The target is a mean nearest-neighbour distance of 2.7233 Å for Sb2S3 (R-3m), within 0.0010 Å. The setting to vary is biaxial strain in the (0001) plane. Each run uses LDA in SIESTA 5.4.2. The settings at which a calculation may be performed are restricted to -0.75, 0, +0.75 and +1.5 %.

The first result is 2.7171 Å. It comes from the run at 0 %. So far the result was too low. It is known that stretching a crystal usually moves its atoms apart. That pointed to +1.5 % as the next setting. The run gave 2.7301 Å. The last two runs give a straight line. That line hits the target at roughly +0.72 %. So the next run is at +0.75 %. It yields 2.7235 Å. The target is met within the tolerance. That ends the search after three runs.